At which biaxial strain in the (0001) plane does K5AgS3 (P-62m) have a band gap of 1.472 eV, within 0.008 eV? To find out, we run r2SCAN calculations in VASP at several settings. The geometries were taken from an earlier relaxation with PBEsol, a method different from the one used here. Calculations are available only at -3, -1.5, 0, +1.5 and +3 %, so the answer has to be chosen from among these settings.

At 0 %, the first run gives a value of 1.523 eV. That lies above the target. To learn which way to move, we add a run at +3 %, which gives 1.449 eV.

A linear estimate based on the last two runs gives about +2.1 %. The nearest possible setting, +1.5 %, yields 1.491 eV. Although 1.472 eV falls between the results for the neighbouring settings +1.5 % and +3 %, neither of them comes within the tolerance, so the search ends without a match. Of the two, +1.5 % comes closest with 1.491 eV, and interpolating linearly between them puts the target near +2.2 %.

The table below lists every run described above, in the order in which it was carried out.

| strain (%) | band gap (eV) |
|---|---|
| 0 | 1.523 |
| 3 | 1.449 |
| 1.5 | 1.491 |